Calculations with PBEsol in VASP are used to find the biaxial strain in the (010) plane at which the mean nearest-neighbour distance of Cs2Pb2I3Br3 (Cmmm) is 3.1522 Å, within 0.0020 Å. Calculations can be carried out only at -0.75, 0, +0.75 and +1.5 %.

Starting at 0 %, the calculation returns 3.1633 Å.
The current value is too high. It is known that stretching a crystal usually moves its atoms apart. The search therefore moves to -0.75 %, which yields 3.1511 Å.
The target, 3.1522 Å, is thus reached within the tolerance after two runs.
From interpolation between the calculated points, a value of exactly 3.1522 Å corresponds to about -0.682 %.